### Tuning the density of W (bcc) by biaxial strain in the (001) plane

Using LAMMPS with spline MEAM, I determine at which biaxial strain in the (001) plane the density of W (bcc) is 18.485 g/cm³, to within 0.070 g/cm³. I can run the calculations only at the following settings: -3, -1.5, 0, +1.5 and +3 %.

Run 1 is at 0 %. It gives 18.840 g/cm³. The last run left the value too high. Given that stretching a crystal usually lowers its density, the next setting should be +3 %. With it I get 18.156 g/cm³. A straight line through the last two runs reaches the target at about +1.6 %. The nearest available setting is +1.5 %, which gives 18.496 g/cm³. This meets the target of 18.485 g/cm³: at +1.5 %, the value is 18.496 g/cm³. The search took three runs.